Mean nearest-neighbour distance of BaSn2PbO6 (Amm2) as a function of biaxial strain in the (001) plane

The question here is at which biaxial strain in the (001) plane the mean nearest-neighbour distance of BaSn2PbO6 (Amm2) comes within 0.0010 Å of 2.1856 Å. I answered it with vdW-DF-C09 calculations in SIESTA. Calculations are possible at -1.6, -0.8, 0, +0.8 and +1.6 % only, and at no other setting.

My first run was at 0 %, and the result is 2.1835 Å. The current value is too low. From physics, stretching a crystal usually moves its atoms apart. The next setting is therefore +1.6 %, and there the value is 2.1934 Å. Since the target falls between the results at 0 % and +1.6 %, the next run was at +0.8 %, between the two. The result is 2.1884 Å. Neither 0 % nor +0.8 % gives a result within the tolerance, although 2.1856 Å lies between the two, and no setting lies between them. I report 0 % as the closest, at 2.1835 Å. A straight line through both results meets 2.1856 Å at about +0.34 %.

All runs are collected in the following table in the order in which they were carried out.

| strain (%) | mean nearest-neighbour distance (Å) |
|---|---|
| 0 | 2.1835 |
| 1.6 | 2.1934 |
| 0.8 | 2.1884 |